The strain along [001] under uniaxial stress at which BrF3 (Cmc2_1) reaches a target effective electron mass

We ask at which strain along [001] under uniaxial stress the effective electron mass of BrF3 (Cmc2_1) reaches 1.697 mₑ within 0.020 mₑ, and answer this with PBEsol+D3 calculations in GPAW. The structures come from a prior relaxation with r2SCAN+D3(BJ). We compute this quantity only at 0, +1, +2 and +3 %.

The search begins at +3 %, which yields 1.739 mₑ. Because the first run sits at an extreme setting and its value exceeds the target, every remaining candidate lies on one side. The next run uses +1 % and yields 1.555 mₑ. We place the next run at +2 %, between +1 % and +3 %, whose results bracket the target, and obtain 1.642 mₑ. Between +2 % and +3 %, two adjacent settings, the result passes through the target of 1.697 mₑ without either run landing within the tolerance. The better of the two is +3 %, at 1.739 mₑ. A linear estimate puts the crossing at roughly +2.6 %.